Goal: a density of 8.3 g/cm³ for HgTe (zinc blende), within 0.1 g/cm³, by adjusting the pressure. Calculations: AM05, SIESTA. I have 0, 1, 2 and 4 GPa to choose from when setting up runs, and nothing in between.

The first run, at 1 GPa, gives 7.9 g/cm³. The result so far is too low. Since pressure raises the density, I moved to 4 GPa, which gives 8.3 g/cm³. That is close enough to 8.3 g/cm³, so I ended the search here.